The objective was a volume per atom of 12.10 Å³ (tolerance 0.02 Å³) for YScO3 (R-3c), adjusted through the pressure. Runs were done in Quantum ESPRESSO with PBEsol. Runs were possible only at 0, 1.5, 3, 4.5 and 6 GPa.

A first calculation at 0 GPa returned 12.25 Å³. Because pressure lowers the volume per atom, and because the value so far was too high, the search continued with 1.5 GPa. This run gave 12.14 Å³. Moving further in the same direction, a run at 3 GPa yielded 12.03 Å³. The search ended without a match. 1.5 GPa and 3 GPa were adjacent settings whose results bracketed 12.10 Å³, yet both fell outside the tolerance. 1.5 GPa came closest at 12.14 Å³, and a straight line between the two results reached the target at roughly 2.0 GPa.